Search among 10 crystals that contain potassium for a maximum zone-centre phonon frequency without LO shift of 226.07 cm⁻¹, within 20.00 cm⁻¹. Each candidate is calculated separately with PET-MAD-S 1.6, using UPET.

The table gives the mean nearest-neighbour distance of the candidates, taken from earlier calculations.

```
candidate          mean nearest-neighbour distance (Å)
K4ZnAs2 (R-3m)                                   2.905
KAgSnF6 (F-43m)                                  2.146
K4CdSb2 (R-3m)                                   3.187
KYPt2Sb2 (Pmm2)                                  2.800
KNbO3 (R3m)                                      2.059
K2IBr (P4/mmm)                                   3.569
K2PtSi2 (P-3m1)                                  2.659
KNa2SbCl6 (P4/m)                                 2.768
K2HgAs (P6_3/mmc)                                3.247
KSnPBr2 (P-6m2)                                  2.778
```

In earlier results for crystals that contain potassium, the mean nearest-neighbour distance and the maximum zone-centre phonon frequency without LO shift mostly move in opposite directions: a larger mean nearest-neighbour distance, a lower maximum zone-centre phonon frequency without LO shift. This trend guides the search among the candidates. The first candidate is K2PtSi2. Its maximum zone-centre phonon frequency without LO shift comes out at 663.80 cm⁻¹. The value is above the target. The next candidate, K2IBr, has a larger mean nearest-neighbour distance of 3.569 Å and yields 140.36 cm⁻¹. A line through the last two points meets the target at a mean nearest-neighbour distance of about 3.420 Å. K2HgAs, with 3.247 Å, lies closest and yields 140.09 cm⁻¹. Against expectation, K2HgAs moved the result away from the target. The mean nearest-neighbour distance alone does not determine the outcome. The search goes on. To raise the result, K4ZnAs2 is taken next, with a smaller mean nearest-neighbour distance of 2.905 Å. It gives 334.27 cm⁻¹. The linear estimate from the last two results is a mean nearest-neighbour distance of about 3.096 Å. The closest remaining candidate is K4CdSb2, at 3.187 Å, which gives 220.33 cm⁻¹. The tolerance is met, and the search ends with this crystal.